Adjustment of the band gap of Cs2HfI6 (Fm-3m) by pressure

The aim is to determine the pressure for which Cs2HfI6 (Fm-3m) attains a band gap of 1.75 eV, within a tolerance of 0.06 eV. The calculations are carried out in the unnamed code with PBEsol. Calculations are available only at the following settings: -1, 0, 0.9, 4.5, 9, 15 and 30 GPa.

Starting at 0 GPa, the value obtained is 2.02 eV. The result lies above the target. To establish the direction of the trend, a second run is performed at 0.9 GPa, with the result 1.91 eV.

Since the value approached the target without reaching it, the next setting, 4.5 GPa, lies further in the same direction. The result is 1.63 eV. The target of 1.75 eV is not reached within the tolerance at any available setting. It falls between the values obtained at 0.9 GPa and 4.5 GPa, which are neighbours in the list of settings. The setting 4.5 GPa gives the nearest value, 1.63 eV, and linear interpolation suggests about 2.96 GPa for the target.